Target bulk modulus within crystals that contain aluminium: candidate search

Among 11 crystals that contain aluminium, one with a bulk modulus of 186.1 GPa within 6.0 GPa is searched for. Each candidate is calculated in turn with LDA using VASP.

The table below lists the formation energy of every candidate, as obtained in earlier calculations.

<table>
<tr><th>candidate</th><th>formation energy (eV/atom)</th></tr>
<tr><td>AlAs (rock salt)</td><td>-0.2600</td></tr>
<tr><td>YAl3O6 (R3)</td><td>-3.5451</td></tr>
<tr><td>AlGa3SbAs3 (Pmm2)</td><td>-0.2608</td></tr>
<tr><td>Al3Ni4Ge (Im-3m)</td><td>-0.5875</td></tr>
<tr><td>Al2SbAs (P-4m2)</td><td>-0.2669</td></tr>
<tr><td>Sc2AlInN4 (Pmmm)</td><td>-1.4534</td></tr>
<tr><td>Al3W2 (I4/mmm)</td><td>0.0717</td></tr>
<tr><td>TaAl2Ni (I-4m2)</td><td>-0.2218</td></tr>
<tr><td>Al3Ga2As5 (R3m)</td><td>-0.4062</td></tr>
<tr><td>MgAl2InSi2 (Pmn2_1)</td><td>0.0356</td></tr>
<tr><td>Al2CuIr (Heusler)</td><td>-0.5984</td></tr>
</table>

Earlier results for crystals that contain aluminium show that those with a higher formation energy mostly have a lower bulk modulus. This is used to guide the choice of candidates.

1. Al3W2 is calculated first, giving 173.3 GPa.
2. Since the value is too low, TaAl2Ni is calculated next for its lower formation energy of -0.2218 eV/atom. The result is 171.5 GPa.
3. TaAl2Ni does not follow the rule of thumb, as its result moved away from the target. The formation energy thus does not account for everything, and the search is continued. Since the value is too low, Al3Ni4Ge is calculated next for its lower formation energy of -0.5875 eV/atom. The result is 188.5 GPa.

This crystal is therefore the one that was sought, and the search ends.